A search of crystals that contain indium for a prescribed maximum zone-centre phonon frequency without LO shift

This section searches 12 crystals that contain indium for a maximum zone-centre phonon frequency without LO shift of 423.04 cm⁻¹ within 20.00 cm⁻¹, calculating one candidate at a time with PBE in VASP.

Values of the bulk modulus are available for every candidate from prior calculations. They are given in the table.

| candidate | structure | bulk modulus (GPa) |
|---|---|---|
| ScInO3 | R32 | 163 |
| In3SbAsP | Cm | 47 |
| AlInB2N4 | P3m1 | 207 |
| InFe3 | Cu3Au type | 148 |
| Al3In2SbAs4 | R3m | 55 |
| YAlIn2N4 | P3m1 | 127 |
| AlGaInSb3 | P3m1 | 43 |
| ZnInNiSb | P3m1 | 71 |
| AlGaInP3 | P3m1 | 72 |
| Ga3InSb2As2 | Cmm2 | 48 |
| AlInBi2 | P3m1 | 34 |
| Al2InN3 | Cmc2_1 | 169 |

Among crystals that contain indium, a higher bulk modulus has mostly gone with a higher maximum zone-centre phonon frequency without LO shift in earlier results, and the choice is made accordingly.

The first calculation, for AlInB2N4, yields a maximum zone-centre phonon frequency without LO shift of 1125.74 cm⁻¹. The value lies above the target. Choosing a lower bulk modulus, the next candidate is Al3In2SbAs4 at 55 GPa, giving 358.81 cm⁻¹. A straight line through the two latest results reaches the target at a bulk modulus near 68 GPa. With 71 GPa, ZnInNiSb is the nearest remaining candidate and gives 212.50 cm⁻¹. The result for ZnInNiSb moved away from the target, contrary to the rule of thumb, so the bulk modulus alone does not determine the outcome. The search continues. Being below the target, the result points to a crystal with a higher bulk modulus. For YAlIn2N4, with 127 GPa, the calculation gives 738.32 cm⁻¹. Since the value is too high, the search moves to a lower bulk modulus and takes AlGaInP3 (72 GPa), which yields 421.37 cm⁻¹. Since this crystal matches the target of 423.04 cm⁻¹, the search concludes with it.